Looking for the pressure that puts the volume per atom of InCu3 (P-3m1) at 13.6 Å³ to within 0.1 Å³, using PET-OMAD-S calculations in UPET. The available settings are limited to 0, 2, 4 and 6 GPa, and the answer must be sought among these.

The first run, at 4 GPa, gives 13.9 Å³. With the value too high and knowing that pressure lowers the volume per atom, we step over to 6 GPa. That run gives 13.6 Å³. This falls within the tolerance of the target, and the search ends after two runs.